Search for a target minimum optical phonon frequency among crystals of space group P3m1

For 14 crystals of space group P3m1, the question is which one reaches a minimum optical phonon frequency of 34 cm⁻¹ within 4 cm⁻¹. One candidate after another is calculated with PBE, using Quantum ESPRESSO. Values of the bulk modulus, taken from earlier calculations, are shown for every candidate in the table.

| candidate | bulk modulus (GPa) |
|---|---|
| ZnCdHgS3 | 55.41 |
| In3As2P | 51.97 |
| CaZnCdS3 | 49.26 |
| MgZn2HgS4 | 59.41 |
| Si5SnC6 | 191.83 |
| ScAlInN3 | 197.13 |
| MgMnO2 | 114.83 |
| Ga3AlN4 | 179.18 |
| Be3HgS4 | 76.56 |
| Al3SbAsP | 63.17 |
| AlGa2AsP2 | 73.37 |
| YAlInN3 | 175.95 |
| MoSi3C4 | 214.11 |
| ZnSiN2 | 167.94 |

Previous results show a trend within crystals of space group P3m1: a higher bulk modulus mostly goes with a higher minimum optical phonon frequency. The search uses this to choose. First in line is In3As2P. Its calculated minimum optical phonon frequency is 40 cm⁻¹. Since the result exceeds the target, the next candidate is CaZnCdS3, with a lower bulk modulus of 49.26 GPa. Its result is 33 cm⁻¹. That crystal meets the target of 34 cm⁻¹, and the search stops here.